This entry searches 13 crystals of the Cu3Au type for one with a density of 14.11 g/cm³, within 0.30 g/cm³. Candidates are calculated one by one with PBE in VASP 6.6.1.

The table lists the mean atomic mass of all candidates, known beforehand.

```
candidate  mean atomic mass (u)
GaH3                         18
Al3W                         66
Sn3Cl                        98
Sr3Pt                       114
Sc3H                         34
Si3P                         29
V3I                          70
Ta3I                        167
FeMo3                        86
Zn3O                         53
Na3Mn                        31
MoBr3                        84
Ba3Si                       110
```

Trend for crystals of the Cu3Au type: higher mean atomic mass, mostly higher density. Used to guide the search.

The first candidate is MoBr3. Its density is 6.27 g/cm³.

The result is below the target. Ta3I has a higher mean atomic mass (167 u) and is tried next. It gives 14.29 g/cm³.

That matches 14.11 g/cm³. Search done after two runs.